Locating the pressure at which Mg (hcp) reaches a target Fermi velocity

The question here is at which pressure the Fermi velocity of Mg (hcp) reaches 9.72 ×10⁵ m/s, within 0.01 ×10⁵ m/s. We answer it with PBEsol calculations in the unnamed code. Only the settings 0, 2, 4, 6 and 8 GPa can be computed, and the search is restricted to these values.

Our starting point is 0 GPa, which gives 9.92 ×10⁵ m/s. Because the first run already sat at the end of the range and came out too high, every remaining setting lies on one side of it. We therefore continued with 2 GPa and obtained 9.83 ×10⁵ m/s.

Following a straight line through the last two runs leads to roughly 4.4 GPa. The closest available setting, 4 GPa, yields 9.76 ×10⁵ m/s. Drawing a straight line through the last two results, we expect the target at about 5.1 GPa. The nearest setting we can use is 6 GPa, and it gives 9.71 ×10⁵ m/s. This meets the target of 9.72 ×10⁵ m/s within the tolerance, so no further runs are needed.